For TaS2 (single layer), the question is which biaxial strain in its plane yields a work function of 6.06 eV, within 0.01 eV. The answer is sought through PBE calculations performed with CP2K 2026.2. Only the settings -2, -1, 0, +1 and +2 % are accessible to the calculations.

The search begins at 0 %, which gives 6.02 eV. This is too low. As a single run does not show which direction to take, a second run is made at −1 %. It gives 5.98 eV.

A straight line through the last two runs reaches the target at about +1.0 %. The nearest available setting, +1 %, gives 6.05 eV. This meets the target within the tolerance. The search concludes after three runs.